## Looking through films with (10-10) faces for a target ionisation energy

The goal here is to find, among 13 films with (10-10) faces, a crystal with an ionisation energy of 6.1 eV, within 0.1 eV. Each candidate is calculated separately with HSE06@PBE in GPAW. For the structure relaxation, PBEsol was used, which is not the method behind the values shown here. From earlier calculations, the candidates have the following values of band gap.

| candidate | crystal structure | film | band gap (eV) |
|---|---|---|---|
| ZnSe(10-10) | – | 14 Å, Se at the surface | 2.66 |
| GaP(10-10) | wurtzite | 13.3 Å | 2.01 |
| BN(10-10) | wurtzite | 8.8 Å | 5.22 |
| MgZnO2(10-10) | R-3m | 3.5 Å | 3.07 |
| AlN(10-10) | wurtzite | 13.5 Å | 3.97 |
| BaCa2F6(10-10) | P-3m1 | 3.5 Å | 7.91 |
| CdSe(10-10) | wurtzite | 3.7 Å | 2.54 |
| CdS(10-10) | wurtzite | 3.6 Å | 2.92 |
| Ga4BN5(10-10) | – | 14 Å, B at the surface | 3.19 |
| Ba3BrCl5(10-10) | – | 14 Å, Br at the surface | 5.71 |
| LuF3(10-10) | P-3m1 | 16.5 Å | 9.84 |
| GaN(10-10) | wurtzite | 13.8 Å | 2.88 |
| Al5GaN6(10-10) | – | 9 Å, Al at the surface | 4.11 |

For films with (10-10) faces, a larger band gap has mostly gone together with a higher ionisation energy in earlier results, and this helps us decide which candidate to try.

1. A first calculation for BaCa2F6(10-10) gives 9.7 eV.
2. The value lies above the target. We therefore choose a crystal with a smaller band gap, namely ZnSe(10-10) (2.66 eV), which gives 6.3 eV.
3. The linear estimate from the last two results is a band gap of about 2.35 eV. The closest remaining candidate is CdSe(10-10), with 2.54 eV, and it yields 6.1 eV.

Since this is close enough to 6.1 eV, we have found the crystal and stop here after three runs.